The question is at which strain along [100] under uniaxial stress the volume per atom of MnFe2Co (C2/m) reaches 11.38 Å³, within 0.01 Å³. Calculations with PBE in VASP 6.6.1 are used to answer it. The accessible settings are limited to -3.6, -2.4, -1.2 and 0 %.

A first run at 0 % gives 11.41 Å³. Because stretching a crystal usually gives it more volume, the search can respond to a value that is too high in a definite way. It continues with -1.2 %. That run gives 11.34 Å³. The neighbouring settings -1.2 % and 0 % bracket the target of 11.38 Å³. Neither result lies within the tolerance. The closer of the two is 0 %, with 11.41 Å³. A straight line between the two results reaches the target at about -0.5 %.